PBE calculations in VASP, one candidate at a time, are used to find which of 11 crystals of the Cu3Au type that contain cobalt reaches a minimum optical phonon frequency of 191.58 cm⁻¹ within 4.00 cm⁻¹.

Previously calculated volumes per atom of the candidates are given below.

<table>
<tr><th>candidate</th><th>volume per atom (Å³)</th></tr>
<tr><td>Co3W</td><td>11.605</td></tr>
<tr><td>CoCu3</td><td>11.759</td></tr>
<tr><td>Co3Pd</td><td>12.108</td></tr>
<tr><td>TiCo3</td><td>11.690</td></tr>
<tr><td>FeCo3</td><td>11.106</td></tr>
<tr><td>Co3Ir</td><td>11.905</td></tr>
<tr><td>Co3Ru</td><td>11.428</td></tr>
<tr><td>NbCo3</td><td>11.954</td></tr>
<tr><td>Al3Co</td><td>13.652</td></tr>
<tr><td>TaCo3</td><td>11.998</td></tr>
<tr><td>Co3Ag</td><td>12.609</td></tr>
</table>

Earlier results show that crystals of the Cu3Au type that contain cobalt with a larger volume per atom mostly have a lower minimum optical phonon frequency. The selection follows this trend.

First, Al3Co is calculated: 142.13 cm⁻¹. Too low. A smaller volume per atom is needed, so Co3Ag (volume per atom 12.609 Å³) is calculated, giving 84.47 cm⁻¹. Co3Ag departs from the expected trend, moving away from the target. Factors beyond the volume per atom matter, and the search continues. Since the value lies below the target, we turn to FeCo3, whose volume per atom is smaller at 11.106 Å³. It gives 189.45 cm⁻¹. This crystal fulfils the requirement, and the search is complete after three runs.